The target is a volume per atom of 10.548 Å³ for Fe2Ni4SiGe (P4/mmm), with a tolerance of 0.010 Å³. The biaxial strain in the (001) plane is varied between runs, each calculated with LDA in VASP. At settings other than -1, 0, +1 and +2 %, no runs could be done.

A first run is made at 0 %. It gives 10.624 Å³.

The current result is too high, and stretching a crystal usually gives it more volume. This fixes the side on which the next setting is chosen. At -1 % the calculation gives 10.542 Å³.

With this value the tolerance is met, and the search is complete.